Goal: a formation energy of -0.3877 eV/atom, within 0.0100 eV/atom, among 8 crystals of space group Ccce. Method: LDA in VASP 6.6.1, applied to one candidate after another.

The following table lists the volume per atom of the candidates. All values come from earlier calculations.

| candidate | volume per atom (Å³) |
|---|---|
| PdSn4 | 23.0 |
| InSn4 | 26.8 |
| AuSn4 | 24.2 |
| PtSb4 | 24.4 |
| PtSn4 | 23.0 |
| Al4Pt | 17.2 |
| Cd4Pt | 22.2 |
| PtPb4 | 26.3 |

Earlier results for crystals of space group Ccce show a trend. Those with a larger volume per atom mostly have a higher formation energy. We use this to guide the choice. We start with PtPb4. The result is -0.1360 eV/atom. We are above the target. We pick a crystal with a smaller volume per atom. That is Cd4Pt, with 22.2 Å³, and it gives -0.0060 eV/atom. The rule of thumb does not hold for Cd4Pt. Its result moved away from the target. Clearly, the volume per atom is not the only factor. We are above the target. We pick a crystal with a smaller volume per atom. That is Al4Pt, with 17.2 Å³, and it gives -0.3946 eV/atom. This crystal is the one sought. The search took three runs.